The target for Cd4SeS3 (Cm) is a mean nearest-neighbour distance of 2.7497 Å, within 0.0100 Å. The setting to find is the share of S replaced by Te, and HSE06 calculations in VASP 6.6.1 are used for it. Keep in mind that runs are restricted to 0, 33.3, 66.7 and 100 %.

At 33.3 %, the result is 2.6073 Å. That falls short of the target. A second run at 66.7 % should show the direction, and it gives 2.6603 Å. The last step helped but fell short, so we go on to 100 %, which gives 2.7557 Å. Close enough to the target of 2.7497 Å. The search ends after three runs. An interpolation between the runs suggests that 2.7497 Å is hit exactly at about 97.9 %.